Task: find the strain along [110] under uniaxial stress at which BaSr2Ti3O9 (P4/mmm) has a volume per atom of 12.69 Å³ ± 0.02 Å³, using PET-OMat-S in UPET. No setting other than -1.5, 0, +1.5 and +3 % can be run.

The run at 0 % comes first and returns 12.55 Å³. The current result is too low. Because stretching a crystal usually gives it more volume, the step goes to +1.5 %. It gives 12.65 Å³. The step was in the right direction but fell short. Continuing to +3 % gives 12.75 Å³. The target 12.69 Å³ is bracketed by the neighbouring settings +1.5 % and +3 %, but neither result is close enough, so the search stops without a hit. +1.5 % is closest at 12.65 Å³. Interpolating linearly yields about +2.1 %.